Which of 11 crystals of space group P3m1 that contain carbon has a density of states near the Fermi level of 0.26 states/eV per atom, within 0.01 states/eV per atom? I worked through them one at a time with optB88-vdW calculations in CP2K. All geometries had been relaxed with PBE before I ran these calculations. Here are the candidates with their known mean atomic mass:

\begin{tabular}{lr}
\hline
candidate & mean atomic mass (u) \\
\hline
NbW2CN2 & 83.44 \\
Si2GeC & 35.20 \\
HfMoCN & 75.11 \\
Ta2NbCN2 & 82.47 \\
TaSbC2 & 81.68 \\
TaSi4C5 & 35.33 \\
Ge4SnC & 70.21 \\
TaNbCN & 74.97 \\
TaBiC2 & 103.49 \\
Si3GeSnC3 & 38.95 \\
TaPC2 & 58.99 \\
\hline
\end{tabular}

For crystals of space group P3m1 that contain carbon, earlier results show that those with a higher mean atomic mass mostly have a higher density of states near the Fermi level, so I used that to guide the choice. First I calculated HfMoCN and got 0.37 states/eV per atom. This is too high, so a crystal with a lower mean atomic mass is next: TaPC2, with 58.99 u. It gives 0.26 states/eV per atom. This is the one, and the search ends here.